### Target lattice parameter a of MoB2 (P6/mmm): determination of the share of Mo replaced by Nb

Calculations with PBEsol in VASP 6.6.1 determine the share of Mo replaced by Nb at which the lattice parameter a of MoB2 (P6/mmm) comes to 3.0224 Å, within 0.0010 Å. The choice of setting is restricted to 0, 5.56, 12.5 and 25 %.

The first run, at 0 %, gives 3.0204 Å. The first run used an extreme setting and gave a value that is too low, which leaves settings on one side only. The next is 5.56 %, giving 3.0255 Å. The search ends without a match. Settings 0 % and 5.56 % are neighbours whose results bracket 3.0224 Å, yet both fall outside the tolerance. Closest is 0 %, at 3.0204 Å, and a straight line between the two results meets the target near 2.2 %.